Finding the strain along [100] under uniaxial stress at which ZrSi2O6 (C2) reaches a target band gap

The question is at which strain along [100] under uniaxial stress the band gap of ZrSi2O6 (C2) reaches 5.073 eV, within 0.005 eV. We answer it with PBE calculations in ABINIT. The available runs are at -2, -1, 0, +1 and +2 % only.

We start at 0 % and get 5.151 eV. This is above the target, and one run is not enough to know which way to move. At −2 % the result is 5.180 eV.

Wrong direction. We switch to +1 % on the other side and get 5.120 eV. Right direction, too short a step. At +2 %, further on, we get 5.075 eV. That is inside the tolerance. No further runs are needed.